Looking through films with (001) faces for a target net spin moment per atom

I looked for a crystal with a net spin moment per atom of 1.662 μB, within 0.060 μB, among 13 films with (001) faces, working through them one at a time with r2SCAN in the unnamed plane-wave code. Before these calculations, the structures were relaxed with PBEsol.

Each candidate's density of states near the Fermi level was already available from earlier calculations, and the table below lists them.

```
candidate        crystal structure                     film  DOS within 0.2 eV of the Fermi level (states/eV per atom)
CoNiRh2(001)                     –   8 Å, Ni at the surface                                                        1.1
FeCo4Ru(001)                     –   8 Å, Ru at the surface                                                        0.9
AlInCo4Cu2(001)                  –   8 Å, In at the surface                                                        0.6
HfVSe4(001)                 P2_1/c                    8.9 Å                                                        0.4
Co4Ru(001)                    C2/m                   15.8 Å                                                        0.9
NiPd(001)                     C2/m                   17.3 Å                                                        1.0
Fe2MoB4(001)                     –  12 Å, Fe at the surface                                                        0.4
CoRuSi2(001)                  P2_1                   13.7 Å                                                        0.3
SrVPbO4(001)                     –  13 Å, Pb at the surface                                                        0.4
Fe3Cu(001)                       –  14 Å, Cu at the surface                                                        0.7
CrCoSi2(001)                  P2_1                    4.5 Å                                                        0.5
Co2Cu(001)                    P2/m                   18.2 Å                                                        0.7
CoRh2Ru(001)                     –   8 Å, Ru at the surface                                                        1.3
```

Since earlier results for films with (001) faces show that a higher density of states near the Fermi level mostly comes with a larger net spin moment per atom, I let this guide the choice. I started with CrCoSi2(001), whose net spin moment per atom came out at 0.831 μB. Since the result was below the target, I moved to Co4Ru(001), with a higher density of states near the Fermi level of 0.9 states/eV per atom, and got 1.640 μB. That makes this crystal the one being looked for, and the search stops here.